**Finding the biaxial strain in the (0001) plane that gives ZrHf3Mo8 (R3m) a chosen volume per atom**

Calculations with PET-OMAD-S in UPET 0.3.1 are used to find the biaxial strain in the (0001) plane at which ZrHf3Mo8 (R3m) has a volume per atom of 17.49 Å³, to within 0.02 Å³. At settings other than -1.6, -0.8, 0, +0.8 and +1.6 %, no runs could be done.

The first run, at 0 %, gives 17.61 Å³. Up to this point the value was too high. It is known that stretching a crystal usually gives it more volume, so the search moved to −1.6 % and obtained 17.38 Å³. A linear estimate based on the last two runs points to about −0.83 %. We therefore run at −0.8 %, the closest available setting, and obtain 17.50 Å³. This is within the tolerance, so the search ended after three runs.